At which strain along [010] under uniaxial stress does the density of BaSnS2 (P2_1/c) reach 4.58 g/cm³, within 0.01 g/cm³? I answer this with r2SCAN+rVV10 calculations in the unnamed plane-wave code. I can run calculations only at the following settings: -1, 0, +1 and +2 %.

The first run, at 0 %, gives 4.61 g/cm³. The value so far is too high. Since stretching a crystal usually lowers its density, I moved to +1 %, which gives 4.58 g/cm³. The value is close enough to 4.58 g/cm³, so I end the search after two runs.